Calculations with revPBE in FLEUR are used to identify which of 8 crystals of two elements has a density of states near the Fermi level of 0.41 states/eV per atom, to within 0.01 states/eV per atom. They are done one candidate at a time. Before the present calculations, all structures were relaxed with r2SCAN.

The mean atomic mass is already known for each candidate and is listed below.

| candidate | structure | mean atomic mass (u) |
|---|---|---|
| AlNi | CsCl type | 42.8 |
| NbGe2 | P6_222 | 79.4 |
| GaMo3 | Pm-3n | 89.4 |
| V3Au | Pm-3n | 87.4 |
| ReB2 | P6_3/mmc | 69.3 |
| MgZn2 | cubic Laves | 51.7 |
| YGa2 | P6/mmm | 76.1 |
| Ta3Mo4 | C2/m | 132.4 |

For crystals of two elements, earlier results indicate that a higher mean atomic mass mostly goes with a higher density of states near the Fermi level, and the choice of candidates is guided by this. For V3Au, taken first, the result is 1.78 states/eV per atom. Too high. We move to a lower mean atomic mass and take AlNi, whose mean atomic mass is 42.8 u. The result is 0.42 states/eV per atom. The result falls within the tolerance, and the search among the crystals stops here after two runs.